The task is to find the biaxial strain in the (001) plane at which the strain normal to the plane of Cd2SeS (P-4m2) reaches −2.14 %, within 0.40 %. We answer this with PET-OMat-S calculations in UPET. Calculations are limited to this set: -3, -1.5, +1.5 and +3 %.

Starting at +3 %, we obtain −4.21 %. We know that a crystal that is stretched in a plane usually gets thinner across it. With the current value too low, that points towards −1.5 %, and the run there gives 2.04 %. The linear estimate from the last two runs is about +1.5 %. At +1.5 %, the nearest available setting, we get −2.13 %. This is within the tolerance of the target, so the search stops here.